## The effective hole mass of crystals that contain zinc and the choice of a crystal

Calculations with PBEsol in VASP 6.6.1 are used to find which of 13 crystals that contain zinc has an effective hole mass of 0.24 mₑ, within 0.01 mₑ. They are made for one candidate at a time. The table below lists the band gap of each candidate, as known from earlier calculations.

```
candidate            band gap (eV)
Zn6TeS5 (P31m)                1.71
Zn2CdSe2S (P1)                1.10
MgZn2HgS4 (Pm)                1.16
Mg2Zn2Te3Se (Pm)              0.75
Mg3Zn3Cd2Se8 (Cmm2)           1.42
Zn6Te3Se2S (P31m)             0.40
Zn4S3O (Cm)                   0.69
MgZnCd2Te3S (P1)              1.07
Mg3Zn2Se2S3 (R3m)             1.96
Zn5Te4Se (R3m)                0.68
Mn3ZnO7 (R-3)                 0.90
ZnIn2SeS3 (Cm)                1.20
MgZn2Cd3Te6 (P31m)            1.05
```

Within crystals that contain zinc, earlier results show a larger band gap mostly paired with a larger effective hole mass, and this is what guides the choice here.

The first candidate is Zn2CdSe2S, whose effective hole mass comes out as 0.27 mₑ. Too high. Following the rule of thumb, we choose MgZnCd2Te3S, whose band gap of 1.07 eV is smaller, and find 0.24 mₑ. This crystal is therefore the one we were looking for.